# Ga3InP4 (Cm): finding the right biaxial strain in the (100) plane for a target mean nearest-neighbour distance

Looking for the biaxial strain in the (100) plane that puts the mean nearest-neighbour distance of Ga3InP4 (Cm) at 2.3755 Å to within 0.0010 Å, using PET-MAD-S 1.6 calculations in UPET. The available settings are limited to 0, +1.2, +2.4 and +3.6 %, and the answer must be sought among these.

First run at +2.4 %: 2.3922 Å. The value so far is too high. Since stretching a crystal usually moves its atoms apart, the next run uses +1.2 %, which gives 2.3840 Å.

Drawing a straight line through the last two points puts the target near 0.0 %. So next is 0 %: 2.3752 Å. That matches 2.3755 Å within the tolerance. Search finished.